# Density of WS2 (P6_3/mmc) as a function of strain along [11-20] under uniaxial stress

Question: at which strain along [11-20] under uniaxial stress does the density of WS2 (P6_3/mmc) reach 7.54 g/cm³, within 0.01 g/cm³? The answer is obtained from PET-MAD-S 1.6+D3(BJ) calculations in UPET 0.3.1. Calculations are available only at 0, +1, +2 and +3 %.

An initial calculation at 0 % gives 7.64 g/cm³.

It is known that stretching a crystal usually lowers its density. As the value so far is too high, the search continued with +1 %. The result was 7.60 g/cm³.

The target has not yet been reached in this direction. At +3 %, further on, the value is 7.50 g/cm³.

By a linear estimate from the two latest runs, the target lies at about +2.2 %. The run is made at +2 %, the nearest possible setting, and gives 7.55 g/cm³.

The deviation from the target 7.54 g/cm³ is within the tolerance, so the search stops here.